The aim is to find, among 13 crystals that contain gallium, one with a minimum direct gap of 0.56 eV, within 0.10 eV. Candidates are calculated one at a time with r2SCAN in GPAW. Structures used here come from an earlier relaxation with PBEsol.

Known values of mean atomic mass for all candidates are as follows.

| candidate | mean atomic mass (u) |
|---|---|
| Ga2CS (R3m) | 45.88 |
| Y2GaBN4 (Pm) | 39.30 |
| GaInAsP (Pmm2) | 72.61 |
| MgGaInO4 (Imma) | 38.98 |
| Al5GaN6 (P3m1) | 24.06 |
| GaIn2As2P (Imm2) | 80.03 |
| Al2GaInSb4 (P3m1) | 90.69 |
| YGa2InO6 (R3) | 43.92 |
| AlGa3Sb4 (P-43m) | 90.40 |
| Al2GaSb2As (I-4m2) | 73.69 |
| LuAl2GaO6 (R3) | 39.47 |
| LiGaSeS (Pmn2_1) | 46.92 |
| GaAlSb2 (P3m1) | 85.06 |

The choice is guided by earlier results for crystals that contain gallium: those with a higher mean atomic mass mostly have a smaller minimum direct gap. The first candidate is YGa2InO6, with a minimum direct gap of 3.32 eV. Since the result is too high, GaAlSb2 is chosen for its higher mean atomic mass (85.06 u). It gives 0.56 eV. After two runs, the search ends with GaAlSb2, whose result of 0.56 eV meets the target of 0.56 eV.